## Searching crystals of space group I-4 for a target band gap

Among 8 crystals of space group I-4, we seek one whose band gap is 0.289 eV within 0.050 eV, calculating candidates one by one with LAK in VASP 6.6.1. Geometries come from a separate, earlier relaxation with r2SCAN. Known values of mean atomic mass for the candidates are as follows.

\begin{tabular}{lr}
\hline
candidate & mean atomic mass (u) \\
\hline
In4As2PN & 82 \\
Cd4HgTe5 & 129 \\
Al4GaN5 & 25 \\
AlInCdTe4 & 109 \\
InAg2BSe4 & 82 \\
AlTlCdTe4 & 122 \\
Al4As2PN & 38 \\
Ga4As2PN & 59 \\
\hline
\end{tabular}

Earlier results for crystals of space group I-4 show that those with a higher mean atomic mass mostly have a smaller band gap, and this guides the choice of candidates. The first candidate is Al4As2PN, with a band gap of 1.697 eV. This is too high, so a crystal with a higher mean atomic mass is next: In4As2PN, with 82 u. It gives 0.267 eV. This crystal meets the target of 0.289 eV, so the search ends after two runs.